Identifying a crystal with a prescribed Fermi velocity among crystals that contain rhodium

The aim is to identify which of 15 crystals that contain rhodium has a Fermi velocity of 8.20 ×10⁵ m/s, to within 0.20 ×10⁵ m/s. The Fermi velocity is calculated with AM05 in VASP 6.6.1, one candidate at a time. The volume per atom of each candidate is known from earlier calculations and is listed in the following table.

```
candidate    structure  volume per atom (Å³)
MnGaRh2        Heusler                 13.25
AlAgPtRh          Pmmm                 14.52
AlRh         CsCl type                 13.09
InCuAgRh          Pmmm                 15.22
PdRh            P4/mmm                 13.90
In2Rh           P4/mmm                 20.75
ThRh              Cmcm                 22.34
PdRhO2            R-3m                 11.80
RhBi         NiAs type                 20.52
RhGe       zinc blende                 20.11
TiAlCuRh         F-43m                 13.63
MnRh2Ge        Heusler                 13.41
NbRh            P4/mmm                 15.25
CuRh3             Pmmm                 12.95
RhSn         NiAs type                 18.61
```

Among crystals that contain rhodium, a larger volume per atom has generally been found to accompany a higher Fermi velocity in earlier results. The selection of candidates is guided accordingly.

The search begins with PdRhO2, for which the calculation gives 5.19 ×10⁵ m/s. This value is too low, so a crystal with a larger volume per atom is considered next: RhSn, whose volume per atom is 18.61 Å³. It gives 8.26 ×10⁵ m/s. This crystal is therefore the one that was sought, and the search ends after two runs.